### Search over thickness of a film with (110) faces for a wanted minimum direct gap of ZnTe (zinc blende)

The thickness of a film with (110) faces at which the minimum direct gap of ZnTe (zinc blende) reaches 1.89 eV, within 0.02 eV, was determined by calculations with PBE in SIESTA. Runs can only be carried out at the following settings: 6.6, 10.9, 15.3 and 19.7 Å.

The search was started at 15.3 Å, where 1.54 eV was obtained.

Too low a value was obtained, and one run does not show which way to go. A second run at 19.7 Å gave 1.43 eV.

The step took the value further from the target, so 6.6 Å, on the opposite side, was tried next. It gave 1.88 eV.

This lies within the tolerance, and the search was stopped after three runs.